## Finding the pressure that gives NaNbSO2 (P4/mmm) the wanted volume per atom

To find the pressure that brings the volume per atom of NaNbSO2 (P4/mmm) to 14.474 Å³, within a tolerance of 0.080 Å³, a sequence of PBEsol calculations was run with VASP 6.6.1. Calculations are available only at 0, 5, 10, 15 and 20 GPa, so the answer has to be drawn from these settings.

At 0 GPa, the initial calculation yields 15.203 Å³. The result so far was too high, and since pressure lowers the volume per atom, the next run used 10 GPa, which gave 14.275 Å³. The values at 0 GPa and 10 GPa fall on either side of the target, which leads to a calculation at 5 GPa between them, with the result 14.699 Å³. The target of 14.474 Å³ falls between the results for 5 GPa and 10 GPa, two neighbouring settings, and since neither is within the tolerance, the search concluded without a match. The closest result is that of 10 GPa, at 14.275 Å³, while a straight line between the two points meets the target at about 7.7 GPa.